We want to know at which pressure the density of CdSe (zinc blende) reaches 5.39 g/cm³, within 0.02 g/cm³. We answer this with PBE calculations in the unnamed code. Runs are available at -2, -1, 0, 0.3, 1.5, 3, 5, 7.5 and 10 GPa and at no other settings.

At 0 GPa, the starting point, the calculation yields 5.34 g/cm³. The value obtained so far is too low. Since pressure raises the density, the next run uses 1.5 GPa, which gives 5.51 g/cm³. The linear estimate from the last two runs is about 0.44 GPa. The nearest setting we can use is 0.3 GPa, and it gives 5.38 g/cm³. This is within the tolerance, so the search is complete.